The aim here is to find the biaxial strain in the (0001) plane at which the in-plane stress of Ti2AlC (P6_3/mmc) reaches -3.351 GPa, within 0.400 GPa. This is done with calculations using CHGNet 0.3.0 in the chgnet package. Calculations can only be carried out at the following settings: -2, -1, +1 and +2 %.

Starting at +2 %, the calculated value is 3.251 GPa. Because more stretching needs more tensile stress, and the value at this point is too high, it makes sense to move to +1 %. This run gave 1.886 GPa. A linear estimate from the last two runs gives about -2.8 %. The next run is therefore made at -2 %, the nearest available setting, and gives -4.565 GPa. From the last two runs, a straight line would reach the target near -1.4 %. Since the nearest available setting is -1 %, the next run uses it and gives -2.354 GPa. No setting gives a result within the tolerance. The settings -2 % and -1 % are next to each other, and the target of -3.351 GPa falls between their results. Of the two, -1 % comes closest with -2.354 GPa, and a linear interpolation places the target at roughly -1.5 %.